Which of 15 crystals that contain fluorine reaches a density of 4.810 g/cm³, within 0.100 g/cm³? To answer this, I computed the density of one candidate at a time with LAK in VASP.

The candidates and their known mean atomic masses are shown in the table below.

```
candidate                  mean atomic mass (u)
CsSrF3 (R-3c)                                56
Rb2ClF (P4/mmm)                              56
CsSnF3 (R3c)                                 62
MgF2 (rutile)                                21
CsMgF3 (cubic perovskite)                    43
PbF2 (P4_12_12)                              82
AlF3 (ReO3 type)                             21
Ba3Y2O5F2 (I4/mmm)                           59
BaF2 (fluorite)                              58
RbCaF3 (cubic perovskite)                    37
Li2ClF (P4/mmm)                              17
RbMgF3 (cubic perovskite)                    33
Rb2HgF4 (I4/mmm)                             64
KHF2 (I4/mcm)                                20
LaOF (P4/nmm)                                58
```

For crystals that contain fluorine, previous results indicate that the density is mostly higher when the mean atomic mass is higher. This guided my selection.

The first candidate was RbMgF3, for which I obtained a density of 4.163 g/cm³.

That is too low. Moving to a higher mean atomic mass, I calculated CsMgF3, whose mean atomic mass is 43 u, and found 4.812 g/cm³.

This agrees with 4.810 g/cm³ within the tolerance, so no further candidates needed to be examined.